## Adjusting the biaxial strain in the (100) plane to reach a wanted minimum direct gap in TlCl (Cmcm)

Our target is a minimum direct gap of 2.871 eV for TlCl (Cmcm), with a tolerance of 0.004 eV. The quantity to vary is the biaxial strain in the (100) plane. Calculations are done with HSE06@PBE in GPAW. The geometries used here come from an earlier relaxation with PBEsol. The calculations are limited to the settings -0.5, 0, +0.5 and +1 %.

Step 1: run at 0 %. The value is 2.902 eV. That is too high. A single point does not show the trend. A run at -0.5 % gives 2.870 eV. This is within the tolerance. The search ends here. For exactly 2.871 eV, interpolation between the runs suggests about -0.484 %.